## MnFePt2 (I-4m2): choice of strain along [001] under uniaxial stress for a target Fermi velocity

Question: which strain along [001] under uniaxial stress brings the Fermi velocity of MnFePt2 (I-4m2) to 3.118 ×10⁵ m/s, within 0.007 ×10⁵ m/s? Method: PBE in VASP. No setting other than -1.5, -1, -0.5 and 0 % is open for a run.

The search starts at 0 %. The result there is 3.261 ×10⁵ m/s. The first run sat at the edge of the available settings. It came out too high. Settings on only one side are left to try. The run with −0.5 % gives 3.212 ×10⁵ m/s.

A linear estimate from the last two runs puts the target near −1.46 %. The run is made at −1.5 %, the closest available setting. The result is 3.120 ×10⁵ m/s. The search ends here, after three runs. The result is within the tolerance.